The question is which of 11 crystals of space group P3m1 that contain carbon reaches a mean nearest-neighbour distance of 2.3167 Å, to within 0.0200 Å. Each candidate is calculated separately with rev-vdW-DF2, using VASP.

We already know the mean atomic mass of each candidate. These values are listed here.

```
candidate    mean atomic mass (u)
Si3GeSnC3                    39.0
GeSn2C                       80.5
SnPbCO                       88.5
SiGe4C3                      44.3
TaSiSnC                      84.9
NbSi3Ge2C2                   43.3
Ge3Sn2Pb4C3                 110.0
GeAs2Te5C                    96.9
Si7Ge4SnC4                   40.9
GeSn6C5                      70.4
Ta4Ge3Sn2C3                 101.3
```

The choice is guided by earlier results for crystals of space group P3m1 that contain carbon. In these, the crystals with a higher mean atomic mass mostly also have a larger mean nearest-neighbour distance.

Starting with GeSn6C5, we obtain 2.2385 Å.

Too low. Following the rule of thumb, we pick GeSn2C, with a higher mean atomic mass of 80.5 u. The result is 2.3244 Å.

The value is within the tolerance. This crystal is therefore the one sought, and the search ends after two runs.